## Screening of crystals of space group P4/mmm that contain palladium for density

The objective is to find, among 13 crystals of space group P4/mmm that contain palladium, a crystal whose density is 11.8 g/cm³ within 0.4 g/cm³. Each candidate is calculated separately with MACE-MPA-0 in MACE. The table below lists the known mean atomic mass for each candidate.

| candidate | mean atomic mass (u) |
|---|---|
| Fe2CoPd | 69.26 |
| Ba2Ca2HgPd3O8 | 62.67 |
| Ba2Ca2ZnPd3O8 | 54.22 |
| FePdIr6 | 164.45 |
| FeAuPd6 | 111.42 |
| Ba2Ca2CdPd3O8 | 57.15 |
| Ga6AgPd | 79.08 |
| Rb2PdCl4 | 59.88 |
| CeGa6Pd | 83.11 |
| ZnPd5Se | 96.64 |
| Ag6AuPd | 118.83 |
| CuPdIr4 | 156.47 |
| V3Hg8Pd | 155.33 |

Among crystals of space group P4/mmm that contain palladium, a higher mean atomic mass has in earlier results mostly gone with a higher density. The choice of candidates is guided accordingly.

The first candidate is Ba2Ca2ZnPd3O8, whose density comes out as 5.6 g/cm³. The result lies below the target, so FeAuPd6 is taken next because of its higher mean atomic mass of 111.42 u. It gives 12.0 g/cm³. The search is therefore complete, with this crystal as the result after two runs.